On the biaxial strain in the (0001) plane required for a prescribed in-plane stress of SiGe (R-3m)

Calculations with PET-MAD-S 1.6 in UPET 0.3.1 are used to find the biaxial strain in the (0001) plane at which the in-plane stress of SiGe (R-3m) is 0.74 GPa, within 0.20 GPa. Only the settings -1, -0.5, +0.5 and +1 % are accessible to the calculations.

The search begins at -0.5 %, where the value is -0.91 GPa. The current value is too low. It is known that more stretching needs more tensile stress. The search therefore moves to +0.5 %, which yields 0.87 GPa. With this result inside the tolerance, the search ends.